## Finding a suitable density of states near the Fermi level among crystals of space group P-3m1 that contain selenium

This example searches 8 crystals of space group P-3m1 that contain selenium for a density of states near the Fermi level of 0.238 states/eV per atom, within 0.010 states/eV per atom. Using FLEUR MaX-R8.1 with PBE, we calculate the candidates one by one. The crystal structures were relaxed beforehand with PBEsol, a different method from the one used for these values.

The mean atomic mass is already known for every candidate and is listed in the table below.

| candidate | mean atomic mass (u) |
|---|---|
| Al2GaInSe6 | 71.23 |
| CrNiSe2 | 67.16 |
| Cd3TeSe2 | 103.80 |
| MnCrSe2 | 66.22 |
| FeNiSe2 | 68.12 |
| Zn3TeSe2 | 80.28 |
| Cd3Te2Se | 111.90 |
| CrFeSe2 | 66.45 |

For crystals of space group P-3m1 that contain selenium, a higher mean atomic mass has mostly gone together with a lower density of states near the Fermi level in earlier results. We use this to decide which candidate to try. First we calculate CrNiSe2 and obtain 0.596 states/eV per atom. This is too high, so a crystal with a higher mean atomic mass comes next: Zn3TeSe2, with 80.28 u. It gives 0.244 states/eV per atom. Since the result lies within the tolerance of the target, this is the crystal we were searching for.